Goal: find, among 13 crystals of space group Cm that contain oxygen, one with an effective electron mass of 0.35 mₑ (±0.05 mₑ). Each candidate is calculated in turn with PBE in GPAW 26.7.0.

Previous calculations provide the band gap for each candidate, listed below.

| candidate | band gap (eV) |
|---|---|
| CaZrO3 | 3.1 |
| HfIn2SiO7 | 2.7 |
| Zn4Ge3SnO12 | 2.0 |
| HfSiN2O | 3.1 |
| MgZn5O6 | 1.1 |
| Zn2Al3InO8 | 2.1 |
| MgZn3Cd2O6 | 0.6 |
| MgZn6CdO8 | 0.8 |
| MgZrO3 | 3.0 |
| MgZn4O5 | 1.1 |
| Y2SiGeO7 | 4.4 |
| SrZrO3 | 3.6 |
| Mg2SiSnO6 | 2.4 |

Going by past results for crystals of space group Cm that contain oxygen, those with a larger band gap mostly show a larger effective electron mass, and the candidate is chosen accordingly.

I started with HfIn2SiO7. Its effective electron mass comes out as 0.42 mₑ.

Since the value is too high, the next candidate is Mg2SiSnO6, whose band gap is smaller (2.4 eV). Result: 0.34 mₑ.

It matches 0.35 mₑ, which ends the search after two runs.